Finding the biaxial strain in the (001) plane that gives Zr3TiO8 (I-42m) a target band gap

The aim of this search is to find the biaxial strain in the (001) plane at which the band gap of Zr3TiO8 (I-42m) reaches 3.369 eV, within 0.009 eV. Each run is an HLE17 calculation in VASP. Before these calculations, the structures had been relaxed with a different method, HSE06. Runs are available only at the following settings: -0.8, 0, +0.8 and +1.6 %.

Starting at 0 %, the calculation returns 3.429 eV. That is higher than needed. To find out which way to go, a second run is made at -0.8 %, with the result 3.465 eV. From the last two runs, a linear estimate puts the target at about +1.33 %. The run is made at +1.6 %, the nearest available setting, and gives 3.353 eV. The target lies between the results at 0 % and +1.6 %, so the next run is at +0.8 %, between the two. It gives 3.397 eV. Since +0.8 % and +1.6 % are neighbours among the available settings and their results bracket 3.369 eV without either being within the tolerance, no setting satisfies the search. The best available is +1.6 %, at 3.353 eV. Linear interpolation gives about +1.31 % for the target.